Which of 11 crystals of space group P4_2/mnm has a mean nearest-neighbour distance of 2.4484 Å, within 0.0200 Å? We calculate the mean nearest-neighbour distance one candidate at a time with WC in SIESTA.

Known values of mean atomic mass for the candidates are as follows.

| candidate | mean atomic mass (u) |
|---|---|
| MoO2 | 42.65 |
| SnO2 | 50.24 |
| CdO | 64.20 |
| ZnS | 48.72 |
| ZnO | 40.69 |
| ZnSe | 72.18 |
| NiO | 37.35 |
| VO2 | 27.65 |
| CrO2 | 28.00 |
| HfO2 | 70.16 |
| MgO | 20.15 |

Earlier results for crystals of space group P4_2/mnm show that a higher mean atomic mass mostly goes with a larger mean nearest-neighbour distance, which guides the choice of candidates. The search begins with ZnS. Its calculated mean nearest-neighbour distance is 2.3131 Å. This is too low, so a crystal with a higher mean atomic mass follows: CdO, with 64.20 u. It gives 2.1644 Å. Contrary to the expected trend, CdO moves the result away from the target. The mean atomic mass is clearly not the whole story. Since the value lies below the target, we choose ZnSe, a crystal with a higher mean atomic mass (72.18 u). It returns 2.4442 Å. This is the crystal sought, and the search ends after three runs.